Matching a required longitudinal speed of sound within crystals of three elements

I ask which of 12 crystals of three elements has a longitudinal speed of sound of 3.90 km/s, within 0.10 km/s, and calculate the longitudinal speed of sound for one candidate at a time with SevenNet-0 in SevenNet 0.13.0.

For every candidate I already have the mean atomic mass, as the following table shows.

```
candidate	mean atomic mass (u)
LaNbGe3 (P6_3/mmc)	90
Nb2Fe3Mo (R-3m)	75
Al4As3P (Pm-3m)	45
Cu2AgPt (C2/m)	108
Zn2TeSe (Pmn2_1)	84
Al2AsP (P3m1)	40
NdSiO (R-3m)	63
FeCo2Pb (Heusler)	95
WTeO6 (R32)	51
TaNbC2 (Imma)	74
Zn2SiO4 (Cmmm)	32
CdSnF4 (R-3m)	51
```

In earlier results for crystals of three elements, crystals with a higher mean atomic mass mostly had a lower longitudinal speed of sound. I rely on this when picking the next candidate.

I start with Nb2Fe3Mo and obtain 5.38 km/s.

Since the result lies above the target, I choose a candidate with a higher mean atomic mass. It is Cu2AgPt (108 u), and the result is 3.90 km/s.

This crystal meets the target of 3.90 km/s, so the search ends here.